Crystals that contain molybdenum: screening for a target Debye temperature

The task is to find which of 11 crystals that contain molybdenum has a Debye temperature of 327.2 K, within 10.0 K. The Debye temperature is calculated for one candidate at a time with PET-OMat-S in UPET.

The mean nearest-neighbour distance of each candidate is known from earlier calculations and is listed below.

| candidate | structure | mean nearest-neighbour distance (Å) |
|---|---|---|
| Li12ReMoN8 | P-4m2 | 1.976 |
| Hf3MoN4 | Pmn2_1 | 2.249 |
| TiPt2Mo5 | P-4m2 | 2.565 |
| TiAl5AgMo | P4/mmm | 2.760 |
| TiTa8NbMo2 | P-1 | 2.769 |
| Re3MoO12 | P4/mmm | 1.893 |
| TaW2Mo | C2/m | 2.766 |
| W3MoSi7Ge | Pm | 2.608 |
| VMoSi2C4 | P3m1 | 1.917 |
| Ti2MoCN2 | P3m1 | 2.117 |
| Zr2CrMo5N8 | P2/m | 2.159 |

For crystals that contain molybdenum, previous results indicate that the Debye temperature is mostly lower when the mean nearest-neighbour distance is larger. This is used to order the candidates. For Zr2CrMo5N8, the first candidate, the calculation gave 690.1 K. Too high. Following the rule of thumb, TiTa8NbMo2 was chosen next for its larger mean nearest-neighbour distance of 2.769 Å, and it gave 235.1 K. Drawing a straight line through the previous two results pointed to a mean nearest-neighbour distance of about 2.646 Å. Among those left, W3MoSi7Ge (2.608 Å) was closest. Its result was 558.6 K. A linear estimate from the last two results placed the target at a mean nearest-neighbour distance of about 2.723 Å. The nearest candidate left was TiAl5AgMo (2.760 Å), which gave 472.2 K. The value lies above the target. The next calculation was for TaW2Mo, which has a larger mean nearest-neighbour distance (2.766 Å), and the result was 326.1 K. The result matches the target of 327.2 K, so this is the crystal that was looked for. The search took five runs.